**The biaxial strain in the (0001) plane that gives TaWS4 (P-6m2) a chosen density**

The target is a density of 7.474 g/cm³ for TaWS4 (P-6m2), within 0.030 g/cm³. The setting to vary is biaxial strain in the (0001) plane. Each run uses PBE+D3(BJ) in GPAW. The settings at which a calculation may be performed are restricted to -2, -1, 0, +1 and +2 %.

At 0 %, the first run yields 7.546 g/cm³.

So far the result was too high. It is known that stretching a crystal usually lowers its density. That pointed to +2 % as the next setting. The run gave 7.284 g/cm³.

A linear estimate puts the target near +0.5 %. The nearest setting available is +1 %. There the result is 7.413 g/cm³.

Here the search stops without success. The results for 0 % and +1 % lie on either side of 7.474 g/cm³. No setting sits between these two. Neither result falls within the tolerance. Of the two, +1 % is closer, giving 7.413 g/cm³. A linear estimate places the target near +0.5 %.